Screening crystals of space group I4/m that contain oxygen for a chosen value of minimum direct gap

We search 9 crystals of space group I4/m that contain oxygen for a minimum direct gap of 4.220 eV, within 0.080 eV, calculating one candidate at a time with r2SCAN in the unnamed plane-wave code.

We begin from the formation energies obtained in earlier calculations, shown for each candidate in the table that follows.

<table>
<tr><th>candidate</th><th>formation energy (eV/atom)</th></tr>
<tr><td>Ba2SnPbO6</td><td>-2.183</td></tr>
<tr><td>Ca2ZrHfO6</td><td>-3.558</td></tr>
<tr><td>Zr4HfO10</td><td>-3.697</td></tr>
<tr><td>Sr2HfPbO6</td><td>-2.772</td></tr>
<tr><td>ScTaPb2O6</td><td>-2.594</td></tr>
<tr><td>Ba4MgO5</td><td>-2.607</td></tr>
<tr><td>LaTaPb2O6</td><td>-2.469</td></tr>
<tr><td>Sr2ZrTiO6</td><td>-3.514</td></tr>
<tr><td>Ca2ZnWO6</td><td>-2.666</td></tr>
</table>

To decide which candidate to try, we rely on earlier results for crystals of space group I4/m that contain oxygen, in which those with a higher formation energy mostly have a smaller minimum direct gap.

We start with Ca2ZnWO6 and obtain a minimum direct gap of 3.457 eV. That is too low, so the next candidate should have a lower formation energy: Sr2HfPbO6, with -2.772 eV/atom, which gives 3.016 eV. The result for Sr2HfPbO6 moved away from the target, against the rule of thumb, so the formation energy is not all that counts. The search continues nonetheless. Since the result is below the target, we turn to a crystal with a lower formation energy, namely Sr2ZrTiO6 (-3.514 eV/atom). It gives 3.135 eV. Since the result is below the target, we turn to a crystal with a lower formation energy, namely Zr4HfO10 (-3.697 eV/atom). It gives 4.185 eV. This crystal satisfies the target of 4.220 eV, which ends the search.